For GaBPN (P-6m2), the biaxial strain in the (0001) plane is to be found at which the mean nearest-neighbour distance equals 1.840 Å within 0.002 Å. Runs are made with LDA in CP2K 2026.2. Runs are limited to the following settings: -1, -0.5, 0, +0.5 and +1 %.

At 0 %, a value of 1.834 Å is obtained.

So far the value is too low. It is known that stretching a crystal usually moves its atoms apart, and the search is therefore moved to +0.5 %, where 1.843 Å results.

Between the neighbouring settings 0 % and +0.5 % no further setting is available, and the target of 1.840 Å falls between their results. Neither result is within the tolerance. The best approximation is 1.843 Å, obtained at +0.5 %. By interpolation along a straight line, the target would be reached at about +0.33 %.